At which strain along [001] under uniaxial stress does the uniaxial stress of Al2GaInN4 (P-42m) reach 2.6 GPa, within 0.2 GPa? We answer this with a series of PET-OMat-S calculations in UPET 0.3.1. Runs were possible at -1.6, -0.8, +0.8 and +1.6 % and at no other settings, which limits the question to these points.

A first calculation at −1.6 % gives −2.3 GPa. The value so far was too low. Because more stretching needs more tensile stress, the next run used +0.8 %, which gave 1.3 GPa. Drawing a straight line through the last two results places the target near +1.67 %. The run at +1.6 %, the nearest possible setting, gives 2.7 GPa. That is close enough to the target of 2.6 GPa, and the search is complete after three runs.

Each run described in this section appears in the table below, arranged in the order in which it was made.

| strain (%) | uniaxial stress (GPa) |
|---|---|
| −1.6 | −2.3 |
| 0.8 | 1.3 |
| 1.6 | 2.7 |